We are looking for a crystal among 9 crystals of four elements whose volume per atom is 13.7 Å³ to within 0.5 Å³. The volume per atom is calculated for one candidate after another, using r2SCAN in VASP 6.6.1. The mean atomic mass is already known for every candidate and is listed in the table below.

| candidate | mean atomic mass (u) |
|---|---|
| VInPb2O6 (P4/mmm) | 68 |
| SrTiAl2O6 (R32) | 29 |
| TaNb2Al7Co2 (Cm) | 56 |
| HfNiIr2Si4 (Pm) | 92 |
| Hf2VWO8 (Cmmm) | 60 |
| In2AgAsSe2 (I-4m2) | 95 |
| Al3In2As4N (Cm) | 62 |
| Zr2CrMo5N8 (P2/m) | 52 |
| Ti4AlGeC2 (P-6m2) | 39 |

Earlier results for crystals of four elements show that those with a higher mean atomic mass mostly have a larger volume per atom. We used this to guide our choice of candidates.

We begin the search with Al3In2As4N and obtain a volume per atom of 22.0 Å³. We need to bring the value down, so the next crystal should have a lower mean atomic mass. We pick SrTiAl2O6 (29 u) and get 10.1 Å³. Drawing a straight line through the last two results, we expect the target near a mean atomic mass of 39 u. The closest remaining candidate is Ti4AlGeC2 (39 u), which yields 13.6 Å³. That matches the target of 13.7 Å³, and so this crystal is the one sought. The search took three runs in total.